### Finding a crystal with a chosen density among crystals that contain gallium

Calculations with PBE in VASP are used to find which of 9 crystals that contain gallium reaches a density of 3.5 g/cm³, within 0.1 g/cm³. We go through the candidates one by one. The mean atomic mass of every candidate is known beforehand and is shown below.

```
candidate,structure,mean atomic mass (u)
Ga2SbP3,P6/mmm,59.0
GaSi,Pnma,48.9
CaGa2O2,C2/m,42.3
Ga2TeS5,P3m1,53.4
AlGa2Sb3,P-6m2,88.6
GaB3As4,P-4m2,50.2
Ga5Sb2As3,I-4m2,81.7
Ga2AsN,R-3m,57.1
Sc2GaAs3,R-3m,64.1
```

In earlier results for crystals that contain gallium, crystals with a higher mean atomic mass mostly show a higher density. The choice of candidate follows this trend. First in line is GaB3As4. The calculated density is 5.2 g/cm³. The value is above the target. We therefore choose CaGa2O2, which has a lower mean atomic mass of 42.3 u, and obtain 3.5 g/cm³. That value is near enough to the target, and we stop here with this crystal.